At which pressure does the lattice parameter b of AuPd5Sn2 (Amm2) reach 5.69 Å, within 0.01 Å? This section answers the question with PBEsol calculations in GPAW 26.7.0. Calculations are available only at 0, 4, 8 and 12 GPa.

A first calculation at 0 GPa yields 5.73 Å. It is known that pressure usually shortens the lattice parameters. Given a result that is too high, the search continued with 4 GPa, which gave 5.69 Å. This meets the target 5.69 Å within the tolerance, and no further run is needed.